The aim is to find the biaxial strain in the (111) plane at which the mean nearest-neighbour distance of Cr4InAgSe8 (F-43m) reaches 2.5556 Å, within 0.0010 Å, using MACE-MPA-0 calculations in MACE 0.3.16. Runs are possible only at the following settings: -2.25, -1.5, -0.75 and 0 %.

Starting at -0.75 %, the calculation gives 2.5494 Å.

Our value at this stage is too low, and stretching a crystal usually moves its atoms apart. The next setting is therefore 0 %, with a result of 2.5563 Å.

That is close enough to 2.5556 Å, and the search stops after two runs.

An interpolation between the runs gives about -0.076 % for exactly 2.5556 Å.